### The in-plane stress of SiC (R3m) as a function of biaxial strain in the (0001) plane

I now ask what biaxial strain in the (0001) plane brings the in-plane stress of SiC (R3m) to -5.0 GPa, allowing a tolerance of 0.6 GPa. To find out, I carried out a series of PBEsol calculations in the unnamed code. Calculations are available only at the following settings: -1, -0.5, +0.5 and +1 %.

A first calculation at +0.5 % yields 2.9 GPa.
It is known that more stretching needs more tensile stress. With the current value too high, this points me towards -1 %, where the result is -6.2 GPa.
Because -1 % and +0.5 % give results on opposite sides of the target, I next ran at -0.5 %, which lies between them, and found -3.0 GPa.
The closest I can get is -1 %, which gives -6.2 GPa. The target of -5.0 GPa lies between the results for -1 % and -0.5 %, neighbouring settings with no other available setting between them, and neither is within the tolerance. Joining the two results by a straight line, I find the target at about -0.81 %.

For reference, I collect every run from this section in the following table, in the order in which they were carried out.

```
strain (%)  in-plane stress (GPa)
0.5                           2.9
-1                           -6.2
-0.5                         -3.0
```